**Share of Cr replaced by Mo as a control parameter for the mean nearest-neighbour distance of CrB4 (Immm)**

The question addressed here is the share of Cr replaced by Mo needed for the mean nearest-neighbour distance of CrB4 (Immm) to reach 1.87 Å within 0.01 Å. It is answered by SevenNet-0 calculations run in SevenNet. Calculations are available only at 0, 33.3, 66.7 and 100 %.

The first run, at 0 %, gives 1.81 Å. A value that is too low at the extreme setting of the range leaves only one direction open. The search continued with 33.3 % and obtained 1.84 Å. A straight line through the previous two results crosses the target at about 67 %. Taking the nearest available setting, 66.7 %, yields 1.88 Å. With this result inside the tolerance, the search is complete.